We have been working through 16 crystals that contain tellurium to find one with a minimum direct gap of 0.625 eV, within 0.100 eV, by calculating the minimum direct gap of each candidate in turn with HSE06 in VASP 6.6.1. The geometries entering these calculations come from an earlier relaxation with r2SCAN. The following table lists the candidates together with their mean atomic mass, known in advance.

```
candidate	mean atomic mass (u)
Zn2CdHg3Te6 (P3m1)	134.21
Pb6Te3SeS2 (Pmmm)	147.42
Cd5Te4Se (I-4m2)	115.14
ZrAlAgTe4 (I-4)	105.21
In3AgAs2Te2 (P-4m2)	107.17
ZnTe (zinc blende)	96.49
Be5CdTe6 (P31m)	76.92
SnPb4Te5 (R-3m)	158.55
ZnAg2GeTe2Se2 (P1)	95.86
ReTeS (F-43m)	115.29
Zn4TeSe3 (P3m1)	78.25
Ag2HgSnTe2S2 (Fmm2)	106.80
ScGe2SbTe5 (Cm)	105.55
TiAlAgTe4 (I-4)	99.02
SrCa2Te3 (P-3m1)	91.76
Hg4PbTe4Se (R3m)	159.89
```

Since earlier work on crystals that contain tellurium found that a higher mean atomic mass usually accompanies a smaller minimum direct gap, the candidates were chosen with this in mind.

1. For Zn4TeSe3, the first candidate, the minimum direct gap turned out to be 1.526 eV.
2. With the value above the target, we moved to TiAlAgTe4, whose mean atomic mass of 99.02 u is higher, and found 1.794 eV.
3. The value for TiAlAgTe4 went the wrong way, contrary to the rule we had assumed, so other influences besides the mean atomic mass must play a part. We kept searching. With the value above the target, we moved to Zn2CdHg3Te6, whose mean atomic mass of 134.21 u is higher, and found 0.585 eV.

The search therefore stopped with this crystal as the one being looked for.